### Searching over biaxial strain in the (001) plane for a target volume per atom in Mg3Ti2O7 (Cmc2_1)

For Mg3Ti2O7 (Cmc2_1), we look for the biaxial strain in the (001) plane that gives a volume per atom of 10.18 Å³ (within 0.03 Å³). Calculations with rigid-ion Morse in LAMMPS will tell us. Runs are possible at -1.2, 0, +1.2 and +2.4 %, and at no other setting.

Our starting point is 0 %. There the value is 10.27 Å³. Physics tells us that stretching a crystal usually gives it more volume. The value is too high, so we step to -1.2 %. The result is 10.11 Å³. Neither -1.2 % nor 0 % works. They are neighbouring settings, and the target of 10.18 Å³ lies between their results, but outside the tolerance of each. The best we can offer is -1.2 %, with 10.11 Å³. A straight line between the two points crosses the target at about -0.7 %.